Using GPAW 26.7.0 at the HSE06@PBE level, we searched for the pressure giving KAuSeO6 (P312) a minimum direct gap of 3.08 eV, within 0.01 eV. The geometries used here come from an earlier relaxation with PBE. Only 0, 4, 8 and 12 GPa can be used as settings for the runs.

A first calculation at 0 GPa yields 2.95 eV.

The opening run used the end setting and fell short. Only one side of the range is left to try, so the next run uses 4 GPa, giving 3.08 eV. This is close enough to 3.08 eV, and the search ends after two runs.